Finding the biaxial strain in the (001) plane that gives MgGa2GeN4 (Pmm2) the wanted density

At which biaxial strain in the (001) plane does the density of MgGa2GeN4 (Pmm2) reach 5.26 g/cm³, within 0.01 g/cm³? We answer this with PBEsol calculations in VASP. We pick the answer from -2, -1, 0, +1 and +2 %, because those are the only settings we can run.

We begin with 0 %, which gives 5.22 g/cm³.

With the value too low, we turn to −1 %, because stretching a crystal usually lowers its density. This run gives 5.26 g/cm³. That is close enough to the target of 5.26 g/cm³, and the search ends.